**Finding the biaxial strain in the (10-10) plane that gives GaCuO2 (R-3m) a chosen minimum direct gap**

Using SCAN in GPAW, I searched for the biaxial strain in the (10-10) plane at which GaCuO2 (R-3m) has a minimum direct gap of 2.218 eV, with a tolerance of 0.009 eV. Prior to the calculations reported here, each structure was relaxed with HSE06. In practice, runs were possible at the following settings and no others: -0.5, 0, +0.5 and +1 %.

Starting at +0.5 % gives a value of 2.106 eV. The value is below the target, but with only one result the direction is unclear, so I tried 0 % next, which gives 2.165 eV. The last two runs, joined by a straight line, point to about -0.45 %. At -0.5 %, the closest setting to that, the value is 2.218 eV. This is within the tolerance, so the search ended here.